**Screening crystals that contain nitrogen by density**

Which of 12 crystals that contain nitrogen has a density of 13.64 g/cm³, within 0.40 g/cm³? I calculate the density with PBEsol in Quantum ESPRESSO, one candidate at a time.

For all candidates, the mean atomic mass is known in advance:

| candidate | mean atomic mass (u) |
|---|---|
| TiNb2MoN4 (P-3m1) | 48.21 |
| Ta2WMoCN (Pm) | 111.28 |
| TaNbN2 (P321) | 75.47 |
| HfNb2CN2 (P3m1) | 67.39 |
| Al2InB3N6 (P3m1) | 23.77 |
| Cr4AlN3 (P6_3/mmc) | 34.62 |
| Hf4CN3 (Pm-3m) | 96.00 |
| Hf3VC2N2 (P3m1) | 79.81 |
| Al3InN4 (Pm) | 31.47 |
| ZrN (rock salt) | 52.62 |
| Ga7P3N4 (R3m) | 45.50 |
| VMoN2 (P-3m1) | 43.73 |

Earlier results for crystals that contain nitrogen show that those with a higher mean atomic mass mostly have a higher density. I used this to choose among the candidates.

1. The first candidate is TaNbN2, with a density of 11.17 g/cm³.
2. That is too low, so I take a crystal with a higher mean atomic mass next: Hf4CN3, with 96.00 u. It gives 13.76 g/cm³.

It matches the target of 13.64 g/cm³, so the search ends with this crystal.